Question: at which pressure does the change in volume per atom of ErSc (WC type) reach -4.6 %, within 0.5 %? Answered by calculations with PBEsol in VASP. Runs can be set up at 2, 4, 6 and 8 GPa. Intermediate settings are not possible.

Starting at 6 GPa, the result is -12.1 %. The value is below the target, and the direction is not yet known. Second run at 8 GPa gives -14.9 %.

A linear estimate gives about 0.6 GPa. Run at 2 GPa, nearest possible: -4.7 %. The target was -4.6 %, and this result is within tolerance. Done.